We search 12 crystals that contain carbon for a minimum direct gap of 2.2 eV, within 0.1 eV, running HSE06 in VASP on a single candidate at each step. A relaxation with r2SCAN precedes these calculations and supplies the crystal structures.

Below, each candidate appears with its known mean atomic mass.

```
candidate          mean atomic mass (u)
Si3CO8 (C2/m)                      18.7
HfSiC2 (P3m1)                      57.6
Si3GeC2 (Cc)                       30.2
B2CS (I-42d)                       16.4
YAl3C3 (P6_3/mmc)                  29.4
Al2TeC (I-42d)                     48.4
NaAsCO (R3m)                       31.5
Al2CO (I-42d)                      20.5
CaC2 (rutile)                      21.4
CuBC4N4 (P-43m)                    17.8
Cs2PtC2 (P-3m1)                    97.0
CaCO3 (R-3c)                       20.0
```

For crystals that contain carbon, earlier results indicate that the mean atomic mass and the minimum direct gap mostly move in opposite directions. The search therefore picks candidates by their mean atomic mass. First, we calculate NaAsCO and obtain 3.9 eV. Too high, so we turn to HfSiC2, whose mean atomic mass of 57.6 u is higher. It gives 2.1 eV. This crystal is the one the search looks for, so the search ends here.